This search looks for the share of Co replaced by Rh that gives AlCo (CsCl type) a transverse speed of sound of 3.474 km/s, to within 0.020 km/s. Each run is a PET-OMAD-S calculation in UPET 0.3.1. Calculations are available only at 0, 33.3, 66.7 and 100 %.

The first run, at 33.3 %, gives 3.751 km/s. The result is too high. A second run at 100 % shows the direction. It gives 3.469 km/s. This is close enough to the target. The search took two runs in all. Exactly 3.474 km/s would lie at about 98.8 %, interpolated between the runs.